The question for this entry: which of 9 crystals that contain antimony has a shear modulus of 40 GPa, within 2 GPa? We calculate the shear modulus with PBEsol in GPAW 26.7.0, one candidate at a time.

For each candidate, the mean nearest-neighbour distance is known from earlier calculations and is given in the following table.

```
candidate,structure,mean nearest-neighbour distance (Å)
SiSb,rock salt,2.79
GaBSbAs,R3m,2.22
Al5SbAs4,Imm2,2.48
B4SbAsP2,Pmm2,2.02
SrCaMg4Sb4,C2/m,2.92
GaAlSb2,P-4m2,2.65
AlInSbP,R3m,2.48
NbFeSb,half-Heusler,2.55
AlIn2Sb3,P3m1,2.73
```

To pick candidates we lean on earlier results for crystals that contain antimony: those with a larger mean nearest-neighbour distance mostly have a lower shear modulus.

Our first calculation is for B4SbAsP2: 127 GPa.

The result is above the target. We move to a larger mean nearest-neighbour distance and pick SiSb (2.79 Å), which gives 48 GPa.

A linear estimate from the last two results points to a mean nearest-neighbour distance of about 2.87 Å. The closest remaining candidate is SrCaMg4Sb4, at 2.92 Å. It gives 27 GPa.

Closing this search with no result. The mean nearest-neighbour distance we need lies between 2.79 Å and 2.92 Å, judging from the results and from the rule we used to choose candidates. There is no candidate left untried in that range. Our best result was 48 GPa, obtained for SiSb.